We look for a shear modulus of 29.82 GPa, to within 4.00 GPa, among 11 crystals of three elements, calculating the candidates one by one with PET-OMAD-S in UPET 0.3.1.

From earlier calculations, the mean nearest-neighbour distance of each candidate is already known, and the table below lists these values.

```
candidate             mean nearest-neighbour distance (Å)
Zr3Nb2Al3 (P6_3/mcm)                               2.7840
TaWMo2 (Cmm2)                                      2.7101
B2PN (P3m1)                                        1.6842
NbGaTe2 (P-3m1)                                    2.8945
Ta6AlSb (Pm-3)                                     2.6574
TaAsP (P2/m)                                       2.5156
SrPd2Si2 (I4/mmm)                                  2.6227
CuAg3Br4 (Pm-3m)                                   2.7961
Cs4I3Br (Im-3m)                                    3.8495
Si9SnC2 (Cm)                                       2.0979
Al3GaIr4 (Im-3m)                                   2.5948
```

Within crystals of three elements, earlier results show the mean nearest-neighbour distances and shear moduli mostly moving in opposite directions, with a larger mean nearest-neighbour distance usually meaning a lower shear modulus. This is what guides our choice.

The first candidate is CuAg3Br4, and its shear modulus comes out as 10.13 GPa. To bring the result up, we choose Al3GaIr4, whose mean nearest-neighbour distance is smaller at 2.5948 Å. The calculation gives 100.87 GPa. From the last two results, a straight line reaches the target at a mean nearest-neighbour distance of about 2.7524 Å. We take Zr3Nb2Al3 (2.7840 Å), the nearest remaining candidate, and get 44.49 GPa. No untried candidate has a mean nearest-neighbour distance between 2.7840 Å and 2.7961 Å, which is where the results so far and the search rule place the wanted crystal. The search therefore closes here, after three runs, with Zr3Nb2Al3's 44.49 GPa as the closest result.